The goal is an electron affinity of 1.99 eV, within 0.10 eV. We test 11 sheets that contain chlorine one by one, using PBE+D3(BJ) in GPAW 26.7.0. The table lists the band gap of each candidate, taken from earlier calculations.

| candidate | form | band gap (eV) |
|---|---|---|
| Mg2BrCl3 | 2 layers | 5.5 |
| AlClO | 3 layers | 5.8 |
| CuTe2Cl | single layer | 0.8 |
| CaCl2 | turned 180°, Cl over Cl | 5.6 |
| YCl3 | 2 layers | 4.8 |
| Bi2PICl2 | single layer | 1.2 |
| ZrSnN2Cl2 | 2 layers | 1.4 |
| HfCdCl6 | single layer | 3.7 |
| BeCl2 | 4 layers | 5.8 |
| CaCdCl4 | single layer | 4.1 |
| Li2ReCl6 | 2 layers | 1.1 |

Earlier results for sheets that contain chlorine show that a larger band gap mostly goes with a smaller electron affinity. This guides the choice.

We start with CaCdCl4. It gives 3.91 eV.

This is too high, so a crystal with a larger band gap is next: AlClO, with 5.8 eV. It gives 2.06 eV.

This is the crystal sought. In total, two runs were made.